The search covers 11 crystals of space group C2, with a target density of 8.662 g/cm³ and a tolerance of 0.200 g/cm³. Calculations are made with PBEsol in VASP 6.6.1, one candidate at a time.

The following table gives the mean atomic mass of each candidate, known in advance.

```
candidate,mean atomic mass (u)
YScTi2O7,31
AuPdSn4Bi4,161
Ti2Ta2NbVSi12,52
TiNbSi2Ge2,57
Cd2Si2SbAs3,78
Al3GaTe2Se2,70
NaLiAl2Si4O12,19
CrSiPb,96
MgV2ZnF10,27
V2ZnCdS7,46
Na3Li2ReO6,30
```

In choosing among the candidates, use is made of the observation that, for crystals of space group C2, a higher mean atomic mass mostly goes with a higher density.

1. A density of 6.368 g/cm³ is obtained for TiNbSi2Ge2, the first candidate.
2. Too low. A higher mean atomic mass is chosen next, that of Cd2Si2SbAs3 (78 u), which yields 5.171 g/cm³.
3. The value for Cd2Si2SbAs3 departs from the target despite the rule of thumb, indicating that the mean atomic mass is not decisive by itself. The search proceeds. Since the value is too low, AuPdSn4Bi4 is calculated next for its higher mean atomic mass of 161 u. The result is 10.210 g/cm³.
4. The result is too high. CrSiPb, whose mean atomic mass is lower at 96 u, follows and gives 8.531 g/cm³.

This crystal is therefore the one that was sought, and the search ends.